Which biaxial strain in the (001) plane gives ScTi3N4 (Pm-3m) a strain normal to the plane of 0.47 %? A result within 0.08 % counts as a hit. Runs are made with PBE in Quantum ESPRESSO. The runs are limited to -2, -1, +1 and +2 %.

We begin with -2 %. This gives 0.89 %. Our value is too high. It is known that a crystal that is stretched in a plane usually gets thinner across it. This points to -1 % as the next setting. With -1 %, the value is 0.42 %.

The tolerance is met. The search took two runs in total. To hit exactly 0.47 %, the setting would be about -1.11 %. This follows from interpolation between the runs.